The task is to find the biaxial strain in the (001) plane at which the volume per atom of Nb2W2Mo (Cm) reaches 16.082 Å³, within 0.040 Å³. We answer this with PBEsol calculations in SIESTA. The available settings are -3, -1.5, 0, +1.5 and +3 %. Calculations at any other setting cannot be requested.

Our first setting is 0 %. The result is 16.303 Å³. So far the result is too high, and stretching a crystal usually gives it more volume. The search therefore moves to -3 %, on the side that corrects this, and obtains 15.936 Å³.

A straight line through the last two runs reaches the target at about -1.8 %. The nearest setting available is -1.5 %, which gives 16.107 Å³. This meets the target within the tolerance, and the search is complete after three runs.